**Dependence of the volume per atom of NaLuTi2O6 (Amm2) on pressure**

For NaLuTi2O6 (Amm2), the pressure is sought that gives a volume per atom of 11.280 Å³ to within 0.040 Å³. Each setting is evaluated with CHGNet 0.3.0 in the chgnet package. Because the runs were restricted to 0, 2.5, 5 and 7.5 GPa, intermediate settings are not considered here.

Starting at 0 GPa, the calculation returns 12.034 Å³. Given that pressure lowers the volume per atom, and that the present value is too high, the setting 5 GPa follows. Its result is 11.458 Å³. According to a linear estimate from the last two runs, the target lies at about 6.5 GPa. A run at the nearest available setting, 7.5 GPa, gives 11.255 Å³. This lies within the tolerance, and the search ends.